We search 9 crystals of space group P3m1 that contain phosphorus for one whose Young's modulus equals 63 GPa within 6 GPa. Each candidate requires a calculation with PET-OMAD-S, carried out in UPET.

The following table gives the mean nearest-neighbour distance of the candidates, as obtained in earlier calculations.

```
candidate,mean nearest-neighbour distance (Å)
Al2PN,2.0261
Nb6WP5C2,2.4018
AlIn2BiP2,2.5198
AlB3P4,2.0161
Ga3SbP2,2.3947
Ga2In2Sb3P,2.5891
AlGaInP3,2.3861
Al6AsP5,2.3740
AlGa2SbP2,2.3968
```

Earlier results for crystals of space group P3m1 that contain phosphorus show that those with a larger mean nearest-neighbour distance mostly have a lower Young's modulus. This guides the choice of the next candidate.

For Ga3SbP2, taken first, the result is 90 GPa.

Too high. We move to a larger mean nearest-neighbour distance and take Nb6WP5C2, whose mean nearest-neighbour distance is 2.4018 Å. The result is 304 GPa.

The calculation for Nb6WP5C2 does not follow the rule of thumb, since it moved away from the target. The mean nearest-neighbour distance alone is therefore not decisive, and the search continues. Since the value lies above the target, Ga2In2Sb3P follows, with its larger mean nearest-neighbour distance of 2.5891 Å. It yields 63 GPa.

With this value the target of 63 GPa is met within the tolerance, and this crystal is taken as the one sought.